The question is which of 11 crystals of space group R3m has a band gap of 4.1 eV within 0.1 eV. To answer it, we calculate the band gap with LDA in Elk, taking the candidates one by one. Before these calculations were made, the crystal structures had been relaxed with a different method, PBEsol. For each candidate the mean atomic mass is already known, as the following table shows.

| candidate | mean atomic mass (u) |
|---|---|
| SiSnC2 | 42.70 |
| Al2O3 | 20.39 |
| CdSnSeS | 85.54 |
| ZnAlPS | 38.85 |
| ZnCdO2 | 52.45 |
| ZnInPS | 60.81 |
| ZnGaPS | 49.53 |
| TlBAsP | 80.27 |
| ZnSiN2 | 30.37 |
| ZnHgTeSe | 118.14 |
| GeSe | 75.80 |

Among crystals of space group R3m, a higher mean atomic mass has mostly gone together with a smaller band gap in earlier results. We use this trend to decide which candidate to try next.

Our first choice is TlBAsP, for which we obtain 0.0 eV. Since the value is too low, the search turns to a lower mean atomic mass, choosing Al2O3 (20.39 u). It gives 4.1 eV. The search ends with Al2O3, whose value of 4.1 eV meets the target after two runs.